This section determines, by r2SCAN calculations in the unnamed code, the pressure that brings the volume per atom of CsPbBr3 (cubic perovskite) to 25.51 Å³ with a tolerance of 1.00 Å³. Only the settings -2, -1, 0, 1.8, 4.2, 9, 18, 30, 45 and 60 GPa are available for these runs.

The first run, at 0 GPa, gives 41.87 Å³. It is known that pressure lowers the volume per atom. With the present value too high, the search therefore moves to 18 GPa, which returns 29.08 Å³. The change was in the right direction but too small. A run further along, at 30 GPa, gives 26.09 Å³. This is within tolerance of the target, so the search ends here.